# Search among crystals that contain arsenic for a crystal with a given Debye temperature

The aim is to find, among 16 crystals that contain arsenic, a crystal whose Debye temperature is within 20 K of 224 K. Each candidate is calculated in turn with MACE-MPA-0 in MACE.

Previously calculated volumes per atom of the candidates are given in the table below.

| candidate | volume per atom (Å³) |
|---|---|
| Al2In3As3P2 (R3m) | 25.79 |
| B3AsP2 (Cm) | 12.49 |
| MgCdSi2As2P2 (C2) | 22.84 |
| Ga4Sb2AsP (Pm) | 25.72 |
| Al4In2As3N3 (Cm) | 17.80 |
| YSc2Al2As5 (R3m) | 20.56 |
| Ga5SbAs4 (R3m) | 24.83 |
| Ga5SbAs2N2 (P1) | 19.15 |
| MgGeAsP (P-4) | 23.90 |
| Rb5Sr2As3 (I4/mmm) | 39.46 |
| Nb2BAs (P6_3/mmc) | 14.82 |
| GaIn6As7 (R3) | 28.85 |
| Si2AsP3O14 (P1) | 10.15 |
| AsTe (rock salt) | 25.86 |
| BaInAuAs2 (P3m1) | 28.51 |
| Sc2AsSe (R-3m) | 20.65 |

Since earlier results for crystals that contain arsenic show that a larger volume per atom mostly goes with a lower Debye temperature, the choice follows this trend. First, MgGeAsP is calculated, giving 285 K. This is too high, so a crystal with a larger volume per atom follows: Al2In3As3P2 (25.79 Å³), which gives 278 K. Since the result is too high, we turn to a larger volume per atom and take BaInAuAs2 (28.51 Å³). It gives 177 K. A linear estimate from the last two results places the target at a volume per atom of about 27.24 Å³. The closest remaining candidate is AsTe, at 25.86 Å³, which gives 227 K. The search therefore ends here, with this crystal as the one sought.